At which share of Cs replaced by K does the mean nearest-neighbour distance of CsAu (CsCl type) come to 3.589 Å, within 0.020 Å? This is found out here by a series of calculations with r2SCAN, carried out in VASP 6.6.1. The choice of settings is limited, since a run can be set up only at 0, 25, 50, 75 and 100 %.

The search is started at 25 %, where 3.646 Å is obtained.
This value is too high. From a single run it cannot be told in which direction to go, so a second run is made at 50 %. It gives 3.577 Å.
At 50 %, 3.577 Å is obtained, which is close enough to 3.589 Å. In total, two runs were needed.
For exactly 3.589 Å, a setting of about 45.7 % would be needed, if the runs are interpolated.